For WMoTe2SeS (Pmn2_1), the biaxial strain in the (010) plane is to be found at which the mean nearest-neighbour distance equals 2.579 Å within 0.001 Å. Runs are made with MACE-MPA-0+D3(BJ) in MACE 0.3.16. Calculations are available only at the settings 0, +1.2, +2.4 and +3.6 %.

The first run, at +1.2 %, gives 2.566 Å. So far the value is too low. It is known that stretching a crystal usually moves its atoms apart, and the search is therefore moved to +3.6 %, where 2.580 Å results. The result agrees with the target, 2.579 Å, to within the tolerance. The search is therefore stopped.